The question was which of 15 crystals of four elements had a longitudinal speed of sound of 1.978 km/s, within 0.200 km/s. We calculated the longitudinal speed of sound one candidate at a time, with PBEsol in VASP 6.6.1.

The volume per atom of every candidate was already known from earlier calculations. Here they are.

```
candidate   structure  volume per atom (Å³)
ZnCd3SeS3         R3m                  24.1
AlInCu2O4        R-3m                  11.8
BeAg2GeS4       I-42m                  19.2
In2Cu3RhO6       C2/m                  13.0
Mg4AsBrCl4       Amm2                  25.4
ScGaCu2O4       P-6m2                  11.8
LiTa2AgO6         R32                  11.4
YAl2InN4         P2/m                  10.8
HfSnSe2S2          C2                  29.1
Mg2Zn2SeS3       P3m1                  21.7
Sr2NiCuSb2      P-6m2                  25.0
Ba2TaSnO6      P4/mmm                  14.5
Zr2Si3GeN8        R3m                  10.4
Al2GaInN4        P2/m                   9.7
ZnBe3SeS3         R3m                  16.1
```

Earlier results for crystals of four elements showed a pattern. Those with a larger volume per atom mostly had a lower longitudinal speed of sound. This guided the choice.

The search began with Ba2TaSnO6, which gave 5.618 km/s.

That was too high. So a crystal with a larger volume per atom came next: HfSnSe2S2, with 29.1 Å³. It gave 2.088 km/s.

The crystal matched the target. We stopped here.